Question: which of the 11 films that contain gallium has an electron affinity of 4.27 eV, within 0.05 eV? I calculate the electron affinity with PBE+D4 in CP2K, one candidate at a time. I did not relax the structures with the method used for these numbers. They were relaxed with PBE first. I collect the band gap of each candidate from earlier calculations in the table below.

```
candidate          crystal structure    film  band gap (eV)
CsRbGa2S4(100)                    C2   7.1 Å          2.752
AlGa4P5(100)                    Imm2   3.9 Å          2.052
Ga5As2P3(100)                  I-4m2   5.9 Å          0.364
AlGa3SbAs3(11-20)               P3m1   6.2 Å          0.640
GaInAsP(11-20)                   R3m  10.3 Å          0.948
Ga2InAsP2(100)                  Imm2   4.0 Å          1.804
Al4GaP5(11-20)                   R3m   7.8 Å          1.439
AlGaO3(0001)                     R-3   8.9 Å          3.482
GaCuAsBr(11-20)                  R3m   6.1 Å          0.978
GaCuAsCl(010)                     Cc  11.8 Å          0.880
AlGaPN(11-20)                    R3m   3.5 Å          0.737
```

For films that contain gallium, earlier results suggest that the electron affinity is mostly smaller where the band gap is larger. I pick candidates on that basis.

I begin with AlGa4P5(100) and get 3.82 eV. That is below the target. I move to a smaller band gap and take Ga2InAsP2(100) (1.804 eV), which gives 3.68 eV. The result for Ga2InAsP2(100) moved away from the target, against the rule of thumb, so band gap is not all that counts. I carry on. Since the value is too low, I pick GaCuAsBr(11-20), whose band gap is smaller at 0.978 eV. Result: 4.28 eV. It matches 4.27 eV within the tolerance, so this is the crystal I wanted.